# Search for the strain along [0001] under uniaxial stress at which GaCuSeS (P3m1) reaches a set mean nearest-neighbour distance

The question is at which strain along [0001] under uniaxial stress the mean nearest-neighbour distance of GaCuSeS (P3m1) reaches 2.2925 Å, within 0.0006 Å. I answer it with PBEsol calculations in VASP. The protocol allows runs at -1.5, -0.75, 0, +0.75 and +1.5 % and at no other settings.

Run 1 is at 0 %. It gives 2.2977 Å. The last run left the value too high. Given that stretching a crystal usually moves its atoms apart, the next setting should be -1.5 %. With it I get 2.2911 Å. The results at -1.5 % and 0 % bracket the target. Next I take -0.75 %, between the two, with a result of 2.2943 Å. Between -1.5 % and -0.75 % there is no further setting to try, and the target of 2.2925 Å falls between their results. Neither is within the tolerance. Closest: -1.5 %, giving 2.2911 Å. Linear estimate for the target: about -1.17 %.